**Finding a crystal of chosen band gap among crystals of three elements**

This brief searches 12 crystals of three elements for a band gap of 2.950 eV within 0.200 eV. Candidates are calculated one by one with HSE06+D3(BJ) in the unnamed code. Each structure had first been relaxed with PBEsol. The candidates are listed below with their mean atomic mass, which is already known.

```
candidate	mean atomic mass (u)
CsVBr3 (P6_3/mmc)	84.71
ScAlO3 (R-3c)	23.99
ZrHfO4 (P-42_1m)	55.62
K4Se3S3 (P1)	48.95
ZrGeO4 (Cmmm)	37.98
LiBiO3 (R-3c)	52.78
Al3InN4 (C2/m)	31.47
ZrSnO4 (Cmmm)	45.66
TiSnO4 (Cmmm)	38.43
Na3AgO2 (R-3m)	34.81
Si2GeO6 (C222)	24.98
MgSnO3 (R-3)	38.20
```

Among crystals of three elements, a higher mean atomic mass has mostly gone with a smaller band gap in earlier results. The choice follows this. Candidate one is ZrSnO4: 3.903 eV. Too high, so the search moves to a higher mean atomic mass and takes ZrHfO4, with 55.62 u. The result is 5.485 eV. The result for ZrHfO4 moved away from the target, against the rule of thumb, so the mean atomic mass is not all that counts. The search continues. As the value is above the target, CsVBr3 is chosen next for its higher mean atomic mass of 84.71 u. It yields 3.037 eV. That matches the target of 2.950 eV within the tolerance, so this is the crystal looked for, found after three runs.